Selecting from crystals that contain molybdenum by Fermi velocity

We have 12 crystals that contain molybdenum and want one with a Fermi velocity of 7.8 ×10⁵ m/s, within 0.2 ×10⁵ m/s. The Fermi velocity is calculated for one candidate at a time, with r2SCAN using the unnamed code. These calculations start from structures that had been relaxed with PBEsol, not with the method used for the values themselves. The table below gives the known mean atomic mass of each candidate.

| candidate | mean atomic mass (u) |
|---|---|
| TiMo (Cmmm) | 71.91 |
| CoMo (P4/mmm) | 77.44 |
| TiMoN2 (P-3m1) | 42.96 |
| IrMo (P-3m1) | 144.09 |
| RhMo (R-3m) | 99.43 |
| NiMo (R-3m) | 77.32 |
| TiMo (CsCl type) | 71.91 |
| CuMo (R-3m) | 79.75 |
| TaWMo (Fmm2) | 153.58 |
| WMoN2 (P-3m1) | 76.95 |
| TiMoGe (R3m) | 72.15 |
| AgMo (R-3m) | 101.91 |

In earlier results for crystals that contain molybdenum, the mean atomic mass and the Fermi velocity have mostly risen together, so that a higher mean atomic mass usually means a higher Fermi velocity. We follow this pattern when choosing the next candidate. Our first choice is TiMoGe, and its Fermi velocity turns out to be 1.9 ×10⁵ m/s. That is too low, so the next candidate should have a higher mean atomic mass: TaWMo, at 153.58 u. It gives 7.8 ×10⁵ m/s. This matches the target within the tolerance, so this crystal is the one we were looking for.